### Target maximum zone-centre phonon frequency without LO shift in crystals of three elements

Candidates: 12 crystals of three elements. Target maximum zone-centre phonon frequency without LO shift 550.79 cm⁻¹ ± 20.00 cm⁻¹. One calculation per candidate, PET-OMat-S, UPET.

Candidates with their volume per atom, as calculated before:

| candidate | volume per atom (Å³) |
|---|---|
| Sc3B5N8 (C2) | 10.23 |
| Ti2NbN3 (Immm) | 10.11 |
| Ca2PBr (R-3m) | 27.54 |
| BaLi4N2 (I4_1/amd) | 15.20 |
| HfTi3N2 (Amm2) | 13.24 |
| Ti2NbRu3 (P4/mmm) | 15.09 |
| Ag2SiTe3 (Cmc2_1) | 31.29 |
| PdReS4 (Imma) | 19.94 |
| LuMn2Sb2 (P-3m1) | 23.87 |
| KLaAl8 (C2/m) | 22.17 |
| Nb2W3Mo2 (C2/m) | 16.58 |
| Ti3AlRu2 (P4/mmm) | 15.08 |

The choice of candidates relies on earlier results for crystals of three elements, in which a larger volume per atom has mostly come with a lower maximum zone-centre phonon frequency without LO shift. Start with Ti2NbRu3: 325.87 cm⁻¹. This is too low, so the next candidate has a smaller volume per atom: Ti2NbN3, with 10.11 Å³. It gives 548.82 cm⁻¹. Ti2NbN3 reaches 548.82 cm⁻¹, which meets the target. Two runs in total.